We look for the biaxial strain in the (001) plane that brings the volume per atom of ZrHfW2Mo2 (Imm2) to 17.98 Å³ (tolerance 0.02 Å³), calculating with vdW-DF-C09 in SIESTA. The available settings are 0, +0.75, +1.5 and +2.25 %, and no others.

The search begins at +1.5 %, with a result of 18.20 Å³. We are too high at the moment. Since stretching a crystal usually gives it more volume, +0.75 % is the sensible next step. It comes out at 18.09 Å³. Drawing a straight line through the last two results gives roughly 0.00 %. The nearest setting we can use is 0 %, and it gives 17.97 Å³. Good enough. The search is finished.